One candidate at a time, r2SCAN calculations in the unnamed plane-wave code give the mean nearest-neighbour distance of 14 crystals of four elements, until one reaches 2.4532 Å within 0.0300 Å.

The mean atomic mass of each candidate is already known and is listed below.

\begin{tabular}{lrr}
\hline
candidate & structure & mean atomic mass (u) \\
\hline
AlAgHg2Se4 & I-42m & 106.5 \\
YAlGa6N8 & C2/m & 40.4 \\
ZrTiSi3Ge & C222 & 49.3 \\
TiTaNb2C4 & I-4m2 & 57.8 \\
Sr6TeCN2 & P4/mmm & 69.3 \\
PdPt3TeSe3 & Pm & 132.0 \\
Al3In2BN6 & P3m1 & 33.8 \\
LuAlIn2O6 & R3 & 52.8 \\
CuPb3Te2Se2 & Pm & 137.3 \\
HfMoPC & P3m1 & 79.4 \\
HfTi2TaN4 & I-4m2 & 63.9 \\
AlGa2In2P5 & I-4m2 & 55.1 \\
CdCu2SnSe4 & I-42m & 84.3 \\
Zr4NiPd3Sn4 & P-43m & 101.5 \\
\hline
\end{tabular}

In crystals of four elements, the mean nearest-neighbour distance is mostly larger when the mean atomic mass is higher, as earlier results show. The search uses this trend to pick candidates.

First calculated is AlGa2In2P5. Its mean nearest-neighbour distance comes out as 2.4122 Å. To raise the result, the search moves to a higher mean atomic mass, choosing HfTi2TaN4 (63.9 u). Its result is 2.1582 Å. The rule of thumb fails for HfTi2TaN4, whose result is further from the target. Other factors besides mean atomic mass play a part, and the search continues. To raise the result, the search moves to a higher mean atomic mass, choosing Zr4NiPd3Sn4 (101.5 u). Its result is 2.6927 Å. Drawing a straight line through the last two results places the target near a mean atomic mass of 84.7 u. Next is CdCu2SnSe4 (84.3 u), which gives 2.4715 Å. The result is close enough to the target, and the search stops at this crystal.